We search 10 crystals that contain zinc for a net spin moment per atom of 0.23 μB. The tolerance is 0.05 μB. Candidates are calculated one at a time with PBE in Quantum ESPRESSO 7.5. Earlier calculations give the mean nearest-neighbour distance of each candidate. The table lists these values.

```
candidate          mean nearest-neighbour distance (Å)
ZnFe3C (Pm-3m)                                   2.038
MnZn3 (R-3m)                                     2.666
Mn3Zn2Al (P4/mmm)                                2.630
ZnCuO2 (Ima2)                                    1.961
ZnCrInFe (P4mm)                                  2.660
Mn3ZnN (Pm-3m)                                   2.046
ZnCd2CuO4 (P3m1)                                 2.042
MnZn3 (P6_3/mmc)                                 2.670
MnZnNiSn (P4mm)                                  2.621
ZnCdCu2F8 (I422)                                 1.989
```

Earlier results for crystals that contain zinc show a trend. Those with a larger mean nearest-neighbour distance mostly have a larger net spin moment per atom. We use this to guide the choice.

Starting with ZnCrInFe, we obtain 1.33 μB. We are above the target. We pick a crystal with a smaller mean nearest-neighbour distance. That is ZnCuO2, with 1.961 Å, and it gives 0.11 μB. Linear estimate from the last two results: mean nearest-neighbour distance about 2.030 Å. Closest remaining candidate ZnFe3C (2.038 Å) gives 0.82 μB. The linear estimate from the last two results is a mean nearest-neighbour distance of about 1.974 Å. Among the remaining candidates, ZnCdCu2F8 is nearest, with 1.989 Å. The result is 0.17 μB. The search ends here without a match. From the results so far and the rule that guided the search, the wanted crystal should have a mean nearest-neighbour distance between 1.989 Å and 2.038 Å. None of the untried candidates has a mean nearest-neighbour distance in that range. The closest result was that of ZnCdCu2F8, at 0.17 μB.